Goal: one of 11 films with (101) faces with an ionisation energy of 3.5 eV, within 0.2 eV. Candidates are calculated singly with r2SCAN in the unnamed code.

The table gives the band gap of each candidate, taken from earlier calculations.

| candidate | crystal structure | film | band gap (eV) |
|---|---|---|---|
| MgTaNbO6(101) | P-42_1m | 8.4 Å | 3.26 |
| YVO4(101) | I4_1/a | 9.1 Å | 3.42 |
| LiCuS(101) | P4_2/mmc | 6.4 Å | 1.23 |
| Sr3Al2O6(101) | I4/mmm | 3.7 Å | 3.21 |
| CaMoO4(101) | I4_1/a | 4.7 Å | 4.82 |
| BiVO4(101) | I4_1/a | 9.3 Å | 2.96 |
| CO2(101) | P4_12_12 | 9.9 Å | 5.48 |
| SrAlGaS4(101) | P4/nbm | 9.2 Å | 3.01 |
| BaAlGeF(101) | P4/nmm | 7.7 Å | 0.15 |
| HfSnO4(101) | I4_1/amd | 9.7 Å | 2.62 |
| SrAlGaSe4(101) | P4/nbm | 7.2 Å | 2.45 |

Earlier results for films with (101) faces show that those with a larger band gap mostly have a higher ionisation energy. I use this to choose the next candidate. The first candidate is SrAlGaSe4(101), with an ionisation energy of 5.9 eV. The result is above the target. Next is LiCuS(101), with a smaller band gap of 1.23 eV, which gives 3.6 eV. This crystal meets the target, and I end the search.